The aim of this search is to find which of 13 crystals that contain palladium has a density of 7.74 g/cm³, within 0.20 g/cm³. The density is calculated for one candidate at a time with PBEsol in VASP. The mean atomic mass of each candidate is already known and is listed in the following table.

\begin{tabular}{lrr}
\hline
candidate & structure & mean atomic mass (u) \\
\hline
Ti3Co2PdGe3 & Amm2 & 65 \\
Y3Pd4 & R-3 & 99 \\
Co4PdPt2Ru & P2/m & 104 \\
Pd3PtAs8 & R-3 & 93 \\
PdSi & zinc blende & 67 \\
Fe3NiPdPt & P4mm & 88 \\
Zr3Cu3PdSi2 & P-62m & 70 \\
CuPdSnSb & P3m1 & 103 \\
Pd3P & Pnma & 88 \\
Sc2PdPtSb2 & P-4m2 & 106 \\
EuZnCdPd & F-43m & 109 \\
TiAgPdSi & F-43m & 73 \\
PdPtTe2Se2 & P3m1 & 119 \\
\hline
\end{tabular}

For crystals that contain palladium, a higher mean atomic mass has mostly been accompanied by a higher density in earlier results. This relation is used to direct the search.

The search started from Sc2PdPtSb2, for which the calculated density is 8.42 g/cm³. As the value is too high, the search moved to a lower mean atomic mass, taking Y3Pd4 (99 u). The outcome was 8.24 g/cm³. The last result is too high, so a crystal with a lower mean atomic mass was taken next: Pd3PtAs8, with a mean atomic mass of 93 u. It gave 8.62 g/cm³. Contrary to the guiding tendency, Pd3PtAs8 led away from the target, which suggests that factors other than mean atomic mass play a part. Further candidates are examined below. Since the value exceeds the target, the next candidate was chosen with a lower mean atomic mass. This is Pd3P, at 88 u, and the result was 10.19 g/cm³. The outcome for Pd3P departs from the rule of thumb, as it moved away from the target. This shows that mean atomic mass alone does not decide the matter. The search goes on. Because the result is too high, a candidate with a lower mean atomic mass followed, namely Ti3Co2PdGe3 with 65 u. The calculated value is 7.76 g/cm³. As this agrees with the target of 7.74 g/cm³, the crystal in question is the one sought, found after five runs.